## Uniaxial stress of Si5GeN8 (I-4) as a function of strain along [110] under uniaxial stress

This record follows a search for the strain along [110] under uniaxial stress that brings the uniaxial stress of Si5GeN8 (I-4) to −5.441 GPa, within 0.500 GPa. All runs used SevenNet-l3i5 in SevenNet 0.13.0. Calculations are available only at the following settings: -1.5, -0.75, +0.75 and +1.5 %.

The search begins with a run at +0.75 %. The result is 2.799 GPa. The value so far is too high. Since more stretching needs more tensile stress, the next run moves to −0.75 %, which gives −2.670 GPa. A straight line through the two latest points meets the target at roughly −1.51 %, so the next run is at the nearest available setting, −1.5 %. It yields −5.368 GPa. This is within the tolerance, so the search stops here.